### Which of the crystals that contain aluminium has the minimum optical phonon frequency we want

The task is to find, among 10 crystals that contain aluminium, one with a minimum optical phonon frequency of 52.5 cm⁻¹, give or take 3.0 cm⁻¹. Candidates are calculated one by one with PET-OMat-S in UPET. Here are the candidates alongside their bulk modulus, as found in earlier calculations.

| candidate | structure | bulk modulus (GPa) |
|---|---|---|
| Al3CoAu | P3m1 | 122.8 |
| AlCuPt2 | I4/mmm | 192.7 |
| Mg2AlCuS4 | I-42m | 65.5 |
| ScAlAsP | Pmn2_1 | 62.7 |
| Sc5Al2N7 | R-3m | 202.3 |
| Al2GaIn2Sb5 | Imm2 | 42.4 |
| Al4Ni2CuAg | P4/mmm | 133.1 |
| LuScAl2O6 | P-3m1 | 187.9 |
| VAlFe2 | Heusler | 215.5 |
| ScAlIn2As4 | P3m1 | 52.6 |

Looking at earlier results for crystals that contain aluminium, a higher bulk modulus generally comes with a higher minimum optical phonon frequency. This trend, limited to crystals that contain aluminium, shapes the search. First up is Sc5Al2N7: its minimum optical phonon frequency comes out at 95.3 cm⁻¹. Since the value is above the target, a crystal with a lower bulk modulus comes next. Al4Ni2CuAg, whose bulk modulus is 133.1 GPa, yields 74.9 cm⁻¹. Joining the last two results with a straight line gives a bulk modulus of about 57.1 GPa for the target, and among the remaining crystals ScAlIn2As4 (52.6 GPa) lies nearest. Its result is 30.3 cm⁻¹. Too low, so we turn to a higher bulk modulus, choosing Mg2AlCuS4 (65.5 GPa), which gives 90.8 cm⁻¹. From the last two results, the linear estimate is a bulk modulus of about 57.3 GPa. ScAlAsP comes nearest among those not yet tried, with 62.7 GPa, and gives 52.4 cm⁻¹. With that result, the search has found its crystal, after five runs.